We search 10 crystals of space group R3m for an elastic constant C12 of 70 GPa, allowing a tolerance of 3 GPa. Each candidate is treated individually with MACE 0.3.16 at the MACE-MPA-0+D3(BJ) level. The mean nearest-neighbour distance of each candidate, known from earlier calculations, is listed below.

\begin{tabular}{lr}
\hline
candidate & mean nearest-neighbour distance (Å) \\
\hline
Zn2Be3Cd2Te7 & 2.5363 \\
Zn2Be3Cd2Se7 & 2.3320 \\
Sc2Al2InN5 & 2.1550 \\
Al2Ga2InSb5 & 2.6681 \\
Ga3BP4 & 2.2086 \\
MgZn4O5 & 1.9863 \\
In2Tl2CdAs4Se & 2.6572 \\
Zn2Be3Cd2S7 & 2.2033 \\
MgCdSeS & 2.4995 \\
InCdSbS & 2.6203 \\
\hline
\end{tabular}

Earlier results for crystals of space group R3m show that those with a larger mean nearest-neighbour distance mostly have a lower elastic constant C12. This tendency guides the choice of candidates. We begin with InCdSbS, for which the elastic constant C12 comes out as 38 GPa. With the result too low, Zn2Be3Cd2Se7 is selected for its smaller mean nearest-neighbour distance (2.3320 Å). Its calculated value is 45 GPa. The value lies below the target. The next candidate, Sc2Al2InN5, has a smaller mean nearest-neighbour distance of 2.1550 Å and gives 150 GPa. A linear estimate places the target at a mean nearest-neighbour distance of about 2.2899 Å. Among the candidates still available, Ga3BP4 (2.2086 Å) lies nearest and returns 69 GPa. This identifies the crystal sought, and no further candidates need to be examined.